Search for a given transverse speed of sound among crystals that contain silicon

For 11 crystals that contain silicon, the transverse speed of sound is calculated successively with PW91 in SIESTA 5.4.2 until one is found with a value of 1.65 km/s, within 0.08 km/s.

For each candidate the mean nearest-neighbour distance is known from prior calculations, as set out below.

| candidate | structure | mean nearest-neighbour distance (Å) |
|---|---|---|
| PdSi | CsCl type | 2.67 |
| Ti2Pt2SiGe | P-4m2 | 2.57 |
| Nb3Si | Pm-3n | 2.64 |
| SiSn | zinc blende | 2.64 |
| Ni3Si | Cu3Au type | 2.48 |
| LuIn2Si | P4/mmm | 3.03 |
| CrSi2 | P6_422 | 2.48 |
| Si3Ge5 | P-43m | 2.45 |
| MgSiP2 | I-42d | 2.35 |
| HfNiSi | half-Heusler | 2.51 |
| SiSn | P3m1 | 2.55 |

Among crystals that contain silicon, previous calculations indicate that a larger mean nearest-neighbour distance generally accompanies a lower transverse speed of sound. The search is directed accordingly.

Starting with HfNiSi, the calculated transverse speed of sound amounts to 3.15 km/s. Because this value is above the target, the next calculation concerns PdSi, whose mean nearest-neighbour distance is larger, at 2.67 Å. It returns 1.63 km/s. The value lies within the tolerance of the target, and the crystal sought has been identified after two runs.